Biaxial strain in the (0001) plane required for a chosen minimum direct gap in LiNbO3 (R-3c)

At what biaxial strain in the (0001) plane does the minimum direct gap of LiNbO3 (R-3c) reach 4.516 eV, within 0.005 eV? We answer this with HSE06@PBE calculations in GPAW 26.7.0. The geometries used here come from an earlier relaxation with PBE. Only -1, -0.5, 0, +0.5 and +1 % can be used as settings for the runs.

The first run, at 0 %, gives 4.532 eV. The value lies above the target, so a second point at -0.5 % was calculated to fix the direction. It gives 4.554 eV. A straight line through the last two runs reaches the target at about +0.36 %. The nearest available setting is +0.5 %, which gives 4.507 eV. The target of 4.516 eV is bracketed by 0 % and +0.5 %, which sit next to each other among the settings. Neither result is within the tolerance. +0.5 % is the nearer, at 4.507 eV, and a straight line between the two reaches the target at about +0.32 %.

Every run mentioned above appears in the table that follows, listed in order of calculation.

| strain (%) | minimum direct gap (eV) |
|---|---|
| 0 | 4.532 |
| -0.5 | 4.554 |
| 0.5 | 4.507 |